Search among crystals that contain gallium for a set transverse speed of sound

The search covers 12 crystals that contain gallium, and ends when a candidate with a transverse speed of sound of 2.6 km/s, within 0.1 km/s, is found. Each SevenNet-0 calculation is done in SevenNet 0.13.0.

The candidates and their volume per atom, taken from earlier calculations, are shown below.

| candidate | volume per atom (Å³) |
|---|---|
| Na2GaCoO4 (P-3m1) | 10.6 |
| ScGaCu2O4 (Imm2) | 12.3 |
| AlGaO3 (R3m) | 9.9 |
| Ga2Se2S (Cm) | 24.9 |
| Ga2InSb3 (Cm) | 32.2 |
| GaAs (rock salt) | 19.2 |
| Sc2GaInS6 (R3) | 21.0 |
| ScAlGa4In2O12 (P1) | 12.0 |
| ScGaO3 (C2/m) | 12.2 |
| TiGa3N4 (Pm-3m) | 9.8 |
| Al3GaSe6 (Cm) | 22.9 |
| Lu2AlGaO6 (C2/m) | 11.2 |

Candidates are picked using a trend seen in earlier results for crystals that contain gallium, where a larger volume per atom mostly goes with a lower transverse speed of sound.

ScGaCu2O4 is tried first and gives 2.8 km/s.

Since this lies above the target, the next candidate is Sc2GaInS6, with a larger volume per atom of 21.0 Å³. It gives 2.6 km/s.

With this result the crystal sought has been found, and the search ends.